Aim: find the volume per atom at which the pressure of Ge (fcc) reaches 8.4 GPa, within 0.8 GPa. Calculations with BLYP in VASP answer this. Calculations can be done at 18.479, 19.207, 20.08, 20.953, 22.699, 23.572 and 24.445 Å³ and at no other setting.

The first run, at 20.953 Å³, gives 2.1 GPa.

The value so far is too low. Since a smaller volume means a higher pressure, the next setting is 18.479 Å³. It gives 11.1 GPa.

The last two runs define a straight line. It meets the target near 19.22 Å³. The closest setting is 19.207 Å³, which gives 8.0 GPa.

The target 8.4 GPa is met within the tolerance. The search ends here.